## Tuning the mean nearest-neighbour distance of MgZn3S4 (P3m1) by biaxial strain in the (0001) plane

At which biaxial strain in the (0001) plane does the mean nearest-neighbour distance of MgZn3S4 (P3m1) come to 2.3886 Å, to within 0.0006 Å? This question is addressed through PBE calculations carried out in SIESTA. The runs are restricted to -0.75, 0, +0.75 and +1.5 %, and no other settings are available.

The initial run was made at -0.75 % and produced 2.3796 Å.

The value obtained so far is too low. Since stretching a crystal usually moves its atoms apart, the next run was made at 0 %, which gives 2.3841 Å.

On a straight-line estimate through the last two results, the target lies at about +0.75 %. The next run was therefore made at +0.75 %, the nearest possible setting, and gave 2.3883 Å.

This value agrees with the target of 2.3886 Å within the tolerance, and the search ends here.